**Finding a match for a given maximum zone-centre phonon frequency without LO shift in crystals of space group P-4m2 that contain germanium**

Which of these 8 crystals of space group P-4m2 that contain germanium has a maximum zone-centre phonon frequency without LO shift of 385.7 cm⁻¹, within 7.0 cm⁻¹? We calculate the maximum zone-centre phonon frequency without LO shift one candidate at a time, using PBE in GPAW.

Bulk modulus for each candidate, known from earlier calculations:

| candidate | bulk modulus (GPa) |
|---|---|
| Si3Ge | 81.82 |
| Si2GeC | 113.34 |
| SiGe3 | 67.85 |
| Si7Ge | 85.41 |
| Ge3C | 92.20 |
| Si2GeSn | 64.39 |
| SiGe2Sn | 57.93 |
| GePb3 | 30.31 |

Earlier results for crystals of space group P-4m2 that contain germanium show that a higher bulk modulus mostly goes with a higher maximum zone-centre phonon frequency without LO shift. This guides the choice.

The first run is on Ge3C. It gives 536.8 cm⁻¹. Above target. Next candidate: SiGe3, whose bulk modulus is lower at 67.85 GPa. Result: 384.9 cm⁻¹. This is the crystal that was looked for. The search ends after two runs.